# A search over the share of Ge replaced by C for the volume per atom of Si7Ge4Sn3 (Cm)

The target is a volume per atom of 24.2 Å³ for Si7Ge4Sn3 (Cm), with a tolerance of 0.3 Å³, and the setting to be varied is the share of Ge replaced by C. The calculations are done with PBE in VASP. Only the settings 0, 25, 50 and 75 % are available for the runs.

As a starting point, a run at 50 % yields 20.3 Å³. The result so far is too low, but with only one point the direction of change is not yet known. A second run at 0 % gives 24.3 Å³. The value now agrees with the target of 24.2 Å³ within the tolerance, and the search is complete after two runs.